# Finding the share of N replaced by P that gives YAl3N4 (Cm) a target effective electron mass

The goal is the share of N replaced by P that brings the effective electron mass of YAl3N4 (Cm) to 0.60 mₑ, within 0.01 mₑ. We calculate with vdW-DF-C09 in SIESTA 5.4.2. Runs exist only at the following settings: 25, 50, 75 and 100 %.

A first run at 75 % returns 0.47 mₑ. That is too low, and one run does not show which way to go, so a second run follows at 100 %. It gives 0.60 mₑ. With this result inside the tolerance, the search is complete.